Among 12 crystals that contain boron, which one has an elastic constant C33 of 544.4 GPa to within 20.0 GPa? I find out by calculating candidates one by one with PET-OMat-S, in UPET. Earlier calculations give the following values of formation energy for the candidates.

```json
[
  {"candidate": "Al2B2SbN3", "structure": "P3m1", "formation energy (eV/atom)": -0.387},
  {"candidate": "InBSbAs", "structure": "R3m", "formation energy (eV/atom)": 0.165},
  {"candidate": "InB4PN4", "structure": "R3m", "formation energy (eV/atom)": -0.232},
  {"candidate": "Al3GaB2N6", "structure": "P3m1", "formation energy (eV/atom)": -0.927},
  {"candidate": "LaBC", "structure": "I4mm", "formation energy (eV/atom)": 0.103},
  {"candidate": "Ir5B4", "structure": "P6_3/mmc", "formation energy (eV/atom)": -0.170},
  {"candidate": "TaMoB4", "structure": "P-6m2", "formation energy (eV/atom)": -0.514},
  {"candidate": "Mg6Zn2BN", "structure": "P4/mmm", "formation energy (eV/atom)": -0.042},
  {"candidate": "CaTiB4C4", "structure": "P4/m", "formation energy (eV/atom)": -0.240},
  {"candidate": "TaVB2", "structure": "R-3m", "formation energy (eV/atom)": -0.514},
  {"candidate": "In2BSb2As", "structure": "P3m1", "formation energy (eV/atom)": 0.197},
  {"candidate": "Zr6Sn2B", "structure": "P-62m", "formation energy (eV/atom)": -0.474}
]
```

Earlier results for crystals that contain boron show that those with a higher formation energy mostly have a lower elastic constant C33, and I use this to guide the choice. For InB4PN4, the first candidate, the result is 251.8 GPa. Since the result lies below the target, I choose a candidate with a lower formation energy. It is Al3GaB2N6 (-0.927 eV/atom), and the result is 534.6 GPa. This is the crystal I was looking for.